Our aim is a density of 4.341 g/cm³ for Si3Ge3N8 (P-6), within 0.010 g/cm³. The setting to vary is the biaxial strain in the (0001) plane, and each run is a PBE calculation in CP2K. Runs can be done at -3, -2, -1 and 0 %, but not at any setting in between or beyond.

We start at −3 % and get 4.417 g/cm³.

So far the value is too high. Since stretching a crystal usually lowers its density, the next setting to try is −2 %, which gives 4.348 g/cm³. This result is close enough, so no further runs are needed.